For Zr4Se3S5 (single layer), the biaxial strain in its plane is sought at which the film height equals 3.179 Å to within 0.006 Å. The calculations use PBEsol in VASP. Runs can be carried out at the following settings only: 0, +0.8, +1.6 and +3.2 %.

At 0 %, the first calculation yields 3.291 Å.
Since the first run was made at an extreme setting and returned a value that was too high, the search can continue in one direction only. The next run used +0.8 % and gave 3.262 Å.
A linear estimate through the two latest runs gives about +3.09 %. The run at the nearest setting, +3.2 %, yields 3.176 Å.
This value meets the tolerance, and no further runs are needed.